### Thickness of a hydrogen-capped film with (11-20) faces needed for a target band gap of SiGe (wurtzite)

For SiGe (wurtzite), the band gap depends on the thickness of a hydrogen-capped film with (11-20) faces. Runs with r2SCAN in the unnamed plane-wave code find the thickness of a hydrogen-capped film with (11-20) faces that gives 1.609 eV, within 0.050 eV. Calculations can be done at 5.9, 7.9, 9.9 and 11.9 Å and at no other setting.

At 7.9 Å, the first run gives 2.012 eV. This is too high. The direction is not yet known, so a second run is made at 5.9 Å. It gives 2.468 eV. Wrong direction. Next run on the other side, at 9.9 Å: 1.592 eV. The result is close enough to the target. No further run is needed.

Below is the full list of runs, in the order they were carried out.

```
thickness (Å)  band gap (eV)
7.9                    2.012
5.9                    2.468
9.9                    1.592
```